## Matching a wanted effective hole mass within a set of crystals of three elements

We want to find, among 11 crystals of three elements, a crystal whose effective hole mass is 2.794 mₑ, allowing 0.090 mₑ. The effective hole mass is calculated for one candidate after another with LAK in VASP. Before these calculations, the structures had been relaxed with a different method, PBE.

Before choosing, we list the band gap of each candidate, which earlier calculations have already provided.

| candidate | band gap (eV) |
|---|---|
| Si3Pb2C5 (C2) | 2.2 |
| SiGe3S8 (C2) | 2.2 |
| AlInO3 (R3c) | 3.2 |
| GeSnO3 (Amm2) | 1.7 |
| MgZn2O3 (Cm) | 2.1 |
| Si5GeC6 (P31m) | 3.2 |
| HfGeO4 (P2_1/c) | 3.2 |
| YInN2 (I4_1/amd) | 1.8 |
| Si3Pb2C5 (P3m1) | 0.6 |
| Si2CO6 (C2) | 6.8 |
| HfGeO4 (Pnc2) | 3.9 |

We are guided by earlier results for crystals of three elements, in which those with a larger band gap mostly show a larger effective hole mass. Our first choice is Si3Pb2C5 (P3m1). The result is 0.340 mₑ. Too low. The next candidate, HfGeO4 (Pnc2), has a larger band gap of 3.9 eV and gives 1.701 mₑ. The straight line through the two most recent results meets the target at a band gap near 6.6 eV. So Si2CO6 is next, at 6.8 eV, and it gives 2.748 mₑ. So this is the crystal in question, and no further candidates need to be checked.